Among 10 point defects in crystals that contain magnesium, a crystal with a substitution energy of 0.69 eV, within 0.10 eV, is sought. Candidates are calculated one after the other with PET-MAD-S 1.6 in UPET 0.3.1. Earlier calculations provide the change in volume per atom of every candidate, as shown below.

```
candidate     crystal structure                      defect  change in volume (%)
Li2Mg3As2S               P4/mmm  Br-doped, cell of 32 atoms                 1.505
MgHf2IN3                 P4/mmm  Zn-doped, cell of 28 atoms                -0.014
Mg2Zn4Te3S3                  Cm  Ga-doped, cell of 36 atoms                 0.638
Mg3Ag13                    P4mm  Cd-doped, cell of 32 atoms                 0.624
Mg2BeCd2Te5                 R3m  Sb-doped, cell of 30 atoms                 0.073
Ca2Mg3In                   R-3m  Sn-doped, cell of 24 atoms                -1.300
MgZn2               cubic Laves  Ti-doped, cell of 24 atoms                -0.531
MgIn3                Cu3Au type  Li-doped, cell of 32 atoms                -0.663
Li7Mg                     P-6m2  Ag-doped, cell of 48 atoms                -2.150
Mg2Zn2SiGeS8               C2/m  In-doped, cell of 28 atoms                 2.173
```

For point defects in crystals that contain magnesium, it is known from earlier results that a larger change in volume per atom mostly goes with a higher substitution energy. Candidates are chosen with this in mind. A first calculation was made for Ti-doped MgZn2, giving -0.19 eV. The value is too low. The search moves to a larger change in volume per atom. For Cd-doped Mg3Ag13, with 0.624 %, the result is -0.02 eV. Since the result was too low, Br-doped Li2Mg3As2S was chosen next for its larger change in volume per atom of 1.505 %. A value of 0.73 eV was obtained. With this result, the crystal sought is identified, and the search is stopped.